Calculations with PBE, performed in VASP 6.6.1, are used to find the biaxial strain in the (001) plane that brings the density of Si4Ge5Sn (I-4m2) to 4.107 g/cm³ within 0.010 g/cm³. Runs are possible at -1.5, 0, +1.5 and +3 % only, and no other settings were considered.

At 0 %, a value of 4.228 g/cm³ is obtained.

It is known that stretching a crystal usually lowers its density. With the value so far too high, +1.5 % was therefore calculated next, giving 4.150 g/cm³.

A straight line through the last two results reaches the target at about +2.3 %. The nearest available setting, +3 %, gives 4.076 g/cm³.

No setting was found within the tolerance. The target, 4.107 g/cm³, falls between the values for the neighbouring settings +1.5 % and +3 %, of which +3 % comes closest with 4.076 g/cm³. A straight line between them gives the target at approximately +2.4 %.